**A chosen volume per atom for Ga3In2Sb4P (R3m), reached by varying the biaxial strain in the (10-10) plane**

The aim is to find the biaxial strain in the (10-10) plane at which Ga3In2Sb4P (R3m) has a volume per atom of 29.39 Å³, to within 0.08 Å³. The runs use PET-MAD-S 1.6 in UPET. Calculations can be done at -3, -2, -1 and 0 % and at no other setting.

The search begins at -2 %, with a result of 28.83 Å³.

The value so far is too low. Since stretching a crystal usually gives it more volume, the next setting to try is -1 %. It gives 29.19 Å³.

Going by a straight line through the last two results, the target should be near -0.4 %. At 0 %, the nearest setting, we get 29.57 Å³.

This search comes up empty. The results for -1 % and 0 %, which are next to each other, bracket 29.39 Å³, but neither is within the tolerance. 0 % gets closest, at 29.57 Å³. A straight line between them crosses the target at roughly -0.5 %.